### Screening crystals of space group I-4 for a given maximum zone-centre phonon frequency without LO shift

A maximum zone-centre phonon frequency without LO shift of 328.1 cm⁻¹, within 20.0 cm⁻¹, is sought among 9 crystals of space group I-4. Candidates are calculated one after another with LDA in VASP.

The following table shows the volume per atom for each candidate, taken from earlier calculations.

```
candidate	volume per atom (Å³)
Al4Sb2AsP	24.73
YInAg2Se4	27.37
Ga4Sb2PN	20.33
Zr5SiN8	12.71
Mg2SiSnN4	11.94
HfHg2Se4	26.87
Ga2CdTe4	30.39
TiSnS4	23.58
In2CdTe4	33.36
```

Among crystals of space group I-4, a larger volume per atom mostly goes with a lower maximum zone-centre phonon frequency without LO shift, according to earlier results. The search made use of this.

First, HfHg2Se4 is tried. It gives a maximum zone-centre phonon frequency without LO shift of 235.6 cm⁻¹.

This lies below the target. A smaller volume per atom is needed. TiSnS4 has 23.58 Å³ and gives 431.5 cm⁻¹.

A straight line through the two latest results points to a volume per atom near 25.32 Å³. Al4Sb2AsP has a volume per atom of 24.73 Å³, the closest among those left. The result is 403.4 cm⁻¹.

Of the values computed in three runs, the one for Al4Sb2AsP (403.4 cm⁻¹) came closest. By those results and the search rule, the wanted crystal should have a volume per atom between 24.73 Å³ and 26.87 Å³. No untried candidate falls there, so the search ends without a result.